Selection by bulk modulus from crystals of space group I4/mmm

I ask which of 11 crystals of space group I4/mmm has a bulk modulus of 163 GPa, within 7 GPa, and calculate the bulk modulus for one candidate at a time with SevenNet-l3i5 in SevenNet 0.13.0. The volume per atom of each candidate is known from earlier calculations and is listed below.

```
candidate	volume per atom (Å³)
ZrMo2Si2	16.687
Zr3C2N	12.909
Zn2CuO3	9.890
Nb2S5	35.400
FeNi2	11.368
InNi3	13.000
Al6Co	15.204
Na2PbO2	16.321
Ta3NbAl4	16.784
Cr2Ga	12.608
Ce2AuO4	14.723
```

For crystals of space group I4/mmm, earlier results show that a lower bulk modulus mostly comes with a larger volume per atom. This guides my choice among the candidates.

I start with Zn2CuO3 and obtain 175 GPa. Too high. I therefore pick FeNi2, whose volume per atom is larger at 11.368 Å³, and obtain 222 GPa. With FeNi2 the value moved the wrong way, which shows that volume per atom is not the only factor. I carry on. To bring the value down I take Ta3NbAl4, whose volume per atom of 16.784 Å³ is larger. It yields 162 GPa. This is the crystal I was looking for.